Using the biaxial strain in the (001) plane to bring the in-plane stress of NbGa2Ni9 (P4/mmm) to a chosen value

What we set out to find was the biaxial strain in the (001) plane that brought the in-plane stress of NbGa2Ni9 (P4/mmm) to -5.31 GPa within 0.50 GPa, using PET-OMat-S calculations in UPET 0.3.1. Only the settings -2, -1, +1 and +2 % are admissible for the calculations.

We opened with a run at +2 %. It returned 4.20 GPa. Since more stretching needs more tensile stress, and our value was too high, we went to +1 % next. It came out at 2.29 GPa. A straight line through the last two runs reached the target at about -3.0 %. The nearest setting available was -2 %, and it gave -5.62 GPa. That landed within the tolerance, which ended the search.